### Solution sheet: minimum direct gap of crystals that contain tin

Goal: a minimum direct gap of 1.937 eV, within 0.050 eV. Candidates: 11 crystals that contain tin. Method: RPBE+D3 in GPAW, one candidate per run. The crystal structures were relaxed beforehand with a different method, PBEsol. The table below gives the known mean atomic mass of each candidate.

| candidate | structure | mean atomic mass (u) |
|---|---|---|
| SnC2O6 | C222 | 26.5 |
| Si2SnO6 | C222 | 30.1 |
| Ge2SnO6 | C222 | 40.0 |
| GeSnO2 | P2_1/m | 55.8 |
| SnO2 | P3_221 | 50.2 |
| ZnSnO2 | P2_1/m | 54.0 |
| SnSiO4 | P2_1/c | 35.1 |
| Si2GeSnO8 | Cmm2 | 31.3 |
| Sn3N4 | P6_3/m | 58.9 |
| MgSnO2 | P2_1/m | 43.8 |
| SnCO4 | P2_1 | 32.5 |

For crystals that contain tin, those with a higher mean atomic mass mostly have a smaller minimum direct gap. This guides the choice.

The calculation for SnC2O6 comes first. It gives a minimum direct gap of 2.468 eV.

This is too high, so we need a higher mean atomic mass. SnCO4 has 32.5 u. Its result is 2.082 eV.

From the last two results, a straight line points to a mean atomic mass near 34.8 u. SnSiO4 is nearest among the rest, at 35.1 u. It gives 1.995 eV.

Draw a straight line through the last two results. It meets the target at a mean atomic mass of about 36.8 u. So we try Ge2SnO6, whose mean atomic mass is 40.0 u. It gives 2.707 eV.

Ge2SnO6 went the wrong way, against the rule of thumb. The mean atomic mass alone does not decide the result. We continue. As the result lies above the target, the search continues with SnO2, where the mean atomic mass is higher at 50.2 u, and obtains 1.953 eV.

The result meets 1.937 eV. This is the crystal we sought, found after five runs.